# Dependence of the mean nearest-neighbour distance of NaAlO2 (R-3m) on the share of Na replaced by Ag and search for a target value

The share of Na replaced by Ag at which the mean nearest-neighbour distance of NaAlO2 (R-3m) reaches 2.068 Å, within 0.003 Å, is determined from calculations with r2SCAN+D4 in the unnamed plane-wave code. Runs are possible at 0, 33.3, 66.7 and 100 % only, and no other settings were considered.

The search is started at 100 %, which yields 2.074 Å. With the first run placed at the extreme setting and its value too high, all remaining candidates lay on one side. Of these, 33.3 % was calculated next and yielded 2.040 Å. As the results at 33.3 % and 100 % lie on opposite sides of the target, 66.7 % is tried next, yielding 2.061 Å. Neither 66.7 % nor 100 % gives a result within the tolerance of the target, although these neighbouring settings bracket 2.068 Å. The closest result is that of 100 %, 2.074 Å. By linear interpolation, the target would be reached at about 85 %.